Calculations with LDA, performed in Quantum ESPRESSO 7.5 for one candidate at a time, are used to find which of 9 crystals that contain zirconium has a mean nearest-neighbour distance of 2.02 Å to within 0.03 Å.

As a basis for the selection, the table lists the previously known mean atomic mass of each candidate.

```
candidate,structure,mean atomic mass (u)
ZrTiS4,P-4m2,45
ZrTiPb2O6,Amm2,65
ZrAl2PbO6,P4/mmm,45
ZrHfAs4,Pmn2_1,95
ZrPtGe,half-Heusler,120
MgZrO3,Amm2,33
ZrTiGe2O6,I4mm,38
ZrNbN2,P3m1,53
ZrSi2,Cmcm,49
```

In earlier results for crystals that contain zirconium, the crystals with a higher mean atomic mass mostly also have a larger mean nearest-neighbour distance. The search makes use of this.

Starting with ZrPtGe, one obtains a mean nearest-neighbour distance of 2.64 Å. Since the result is too high, the search moves to a lower mean atomic mass. The candidate ZrNbN2, whose mean atomic mass is 53 u, gives 2.02 Å. This result matches the target within the tolerance, so the crystal is the one being looked for. The search required two runs.